### Searching crystals that contain indium for a target shear modulus

Which of 14 crystals that contain indium has a shear modulus of 64.5 GPa, within 2.0 GPa? We answer this one candidate at a time. Each calculation uses MACE-MPA-0 in MACE. The formation energies below are taken from earlier calculations, one per candidate.

```
candidate       structure  formation energy (eV/atom)
Sr2YInSe5          Cmc2_1                       -1.60
Al2GaIn3Sb3As3         Pm                       -0.21
Ga3In5Pt4           P-43m                       -0.50
In2CuSbSe2          I-4m2                       -0.31
InCuSn2             P-6m2                        0.04
Ba2InOsO6           Fm-3m                       -2.06
AlGaInSb2As            Cm                       -0.20
Lu2GaInO6           P-6m2                       -2.84
AlIn4N5               R3m                       -0.18
Zr2InB           P6_3/mmc                       -0.47
In2CuSn2             C2/c                        0.01
GaIn5SbAs5           P3m1                       -0.23
In2PN               P-4m2                        0.03
Sc2GaInO6             R-3                       -2.73
```

For crystals that contain indium, formation energies and shear moduli mostly move in opposite directions in earlier results. So a higher formation energy points to a lower shear modulus. The choice follows this rule.

First candidate: Sc2GaInO6, with a shear modulus of 69.0 GPa.

The result lies above the target. So we move to a higher formation energy. Sr2YInSe5, with -1.60 eV/atom, gives 20.1 GPa.

Too low. The next candidate needs a lower formation energy. We take Ba2InOsO6, at -2.06 eV/atom. The result is 65.4 GPa.

This crystal meets the target of 64.5 GPa. The search stops here.